### Finding the share of Mg replaced by Ca that gives Mg3CdI2N2 (Cmm2) a chosen lattice parameter c

The question here is at which share of Mg replaced by Ca the lattice parameter c of Mg3CdI2N2 (Cmm2) reaches 6.7412 Å, within 0.0300 Å. We answer it with PET-OMat-S calculations in UPET. The settings we can run are 0, 33.3, 66.7 and 100 %, and those are the only ones available to us.

A first run at 100 % gives 7.2299 Å. Starting at the edge of the available settings gave a value above what we want. Nothing lies past that edge, so the search can only continue inward, with 33.3 %. That run gives 6.7370 Å. This is close enough to 6.7412 Å, and we can stop after two runs.